**Finding the biaxial strain in the (0001) plane that gives Al5GaAs3P3 (P3m1) the wanted strain normal to the plane**

The question is simple to state: what biaxial strain in the (0001) plane gives Al5GaAs3P3 (P3m1) a strain normal to the plane of -1.07 %, to within 0.10 %? Calculations with GFN1-xTB in tblite provide the answer. The settings at which I am able to carry out runs are -2, -1, +1 and +2 %.

The first run, at -1 %, gives 0.60 %.

My result is too high at this point. Since a crystal that is stretched in a plane usually gets thinner across it, the next setting should be +1 %. It gives -0.59 %.

From the last two runs, a straight line suggests about +1.8 %. I take +2 %, the nearest available setting, which gives -1.14 %.

This result lies within the tolerance of the target value, so no further run is needed.

For reference, here are all the runs from this section, in the order I carried them out.

```
strain (%)  normal strain (%)
-1                       0.60
1                       -0.59
2                       -1.14
```